Task: find the pressure at which the volume per atom of BiClO (P4/nmm) reaches 18.3 Å³ within 0.1 Å³, using PBE+D3(BJ) calculations in SIESTA 5.4.2. Runs can be made at 0, 2, 4, 6 and 8 GPa only.

The run at 0 GPa comes out at 18.8 Å³.

Because pressure lowers the volume per atom, a value that is too high calls for 2 GPa. Result: 18.3 Å³. This matches 18.3 Å³ within the tolerance. The search ends after two runs.